Calculations with PBEsol in VASP 6.6.1 are used to identify, among 9 crystals of space group Cm, a crystal with a formation energy of −1.6130 eV/atom, within 0.0600 eV/atom. Candidates are taken one at a time. For each candidate, the mean nearest-neighbour distance has been determined in earlier calculations:

| candidate | mean nearest-neighbour distance (Å) |
|---|---|
| Zn5SeS4 | 2.330 |
| Ta3W3C5 | 2.142 |
| Ga3InSb2N2 | 2.176 |
| HfTiO4 | 1.905 |
| MgZn3CdO5 | 1.990 |
| ZnCd3SeS3 | 2.443 |
| ZnBeHgTe3 | 2.531 |
| Cd4Te3S | 2.673 |
| Tl5BiSb4 | 2.889 |

In selecting candidates, use was made of the observation that crystals of space group Cm with a larger mean nearest-neighbour distance mostly have a higher formation energy, according to earlier results.

The first candidate is Zn5SeS4, with a calculated formation energy of −0.7803 eV/atom. To lower the result, a candidate with a smaller mean nearest-neighbour distance is selected: Ta3W3C5 (2.142 Å), giving −0.2984 eV/atom. Ta3W3C5 does not follow the rule of thumb, as its result lies further from the target. Factors other than the mean nearest-neighbour distance thus contribute. The search proceeds. To lower the result, a candidate with a smaller mean nearest-neighbour distance is selected: HfTiO4 (1.905 Å), giving −3.3541 eV/atom. A straight line through the last two results puts the target at a mean nearest-neighbour distance of about 2.040 Å. Of the remaining candidates, MgZn3CdO5 comes nearest, with 1.990 Å, and gives −1.6225 eV/atom. Its value lies within the tolerance, and it is thus the crystal sought.